### Matching the formation energy of Sn2SeS3 (R-3m) to a goal through the share of Sn replaced by Ge

Using LDA in the unnamed code, we look for the share of Sn replaced by Ge that brings the formation energy of Sn2SeS3 (R-3m) to -0.346 eV/atom, with a tolerance of 0.008 eV/atom. The available settings are limited to 0, 25, 50, 75 and 100 %.

Starting at 75 %, the result is -0.322 eV/atom. Too high so far. To see which way the value moves, we make a second run at 25 %, which gives -0.408 eV/atom.

A straight line through the last two runs reaches the target at about 61 %. The nearest setting available is 50 %, which gives -0.362 eV/atom. The target of -0.346 eV/atom sits between the results for 50 % and 75 %, two neighbouring settings, but neither comes within the tolerance. The search therefore ends with no setting found. The closer result belongs to 50 % at -0.362 eV/atom, and a straight line between the two gives about 60 % as the point where the target would be met.